### Tuning AlGaIn2O6 (Cm) to a chosen density by varying the biaxial strain in the (010) plane

We want to find the biaxial strain in the (010) plane that brings the density of AlGaIn2O6 (Cm) to 6.020 g/cm³, give or take 0.008 g/cm³, using PBEsol in VASP 6.6.1. Runs can be done at -0.5, 0, +0.5 and +1 %, but not at any setting in between or beyond.

Our starting point is 0 %, which gives 6.042 g/cm³. The value we have is too high, and we know that stretching a crystal usually lowers its density. That points us to +0.5 %. This run gives 6.000 g/cm³. The search ends without a match. The neighbouring settings 0 % and +0.5 % give results on either side of 6.020 g/cm³, and neither falls within the tolerance. Closest is +0.5 %, at 6.000 g/cm³. Drawing a straight line between them puts the target at roughly +0.26 %.